**Search over biaxial strain in the (0001) plane for a given strain normal to the plane of NaMo6Se8 (R-3)**

The question addressed here is at which biaxial strain in the (0001) plane the strain normal to the plane of NaMo6Se8 (R-3) comes to 1.29 %, allowing a deviation of 0.10 %. Calculations with PET-MAD-S 1.6, run in UPET, are used to answer it. Runs can be carried out at -2.4, -1.2, +1.2 and +2.4 % and at no other settings.

At −1.2 %, the starting point, the calculation yields 0.57 %. The result up to here was too low. Given that a crystal that is stretched in a plane usually gets thinner across it, the appropriate next setting was −2.4 %, and it gave 1.26 %. That result lies close enough to the target of 1.29 %, and no further runs were needed.